### Picking one of the crystals with the antifluorite structure by its bulk modulus

Here the question was which of 15 crystals with the antifluorite structure reaches a bulk modulus of 46.80 GPa, to within 4.00 GPa. The candidates were done one after another with PET-OMAD-S in UPET 0.3.1.

Here is the volume per atom of each candidate, taken from earlier calculations:

| candidate | volume per atom (Å³) |
|---|---|
| Rb2Se | 41.891 |
| Mg2Si | 21.061 |
| Na2O | 14.174 |
| Ga2Pt | 17.284 |
| Ca2Ge | 29.979 |
| Li2Te | 22.335 |
| Al2Pt | 17.073 |
| In2Pt | 21.584 |
| Mg2Ge | 21.427 |
| Li2S | 15.047 |
| Li2Se | 17.530 |
| Li2O | 8.002 |
| K2Pt | 34.879 |
| In2Rh | 20.773 |
| Zn2Si | 16.391 |

For crystals with the antifluorite structure, earlier results suggest a trend: the volume per atom and the bulk modulus tend to move in opposite directions, so those with a larger volume per atom mostly have a lower bulk modulus. This guides which one to pick. I started with Li2O, which gives 78.56 GPa. This is more than the target, which points toward a larger volume per atom. Li2S, with 15.047 Å³, gives 37.63 GPa. Drawing a straight line through the last two points, the target should lie near a volume per atom of 13.469 Å³. The closest remaining candidate is Na2O at 14.174 Å³, which gives 49.10 GPa. This crystal is the answer, since its result is within the tolerance of the target.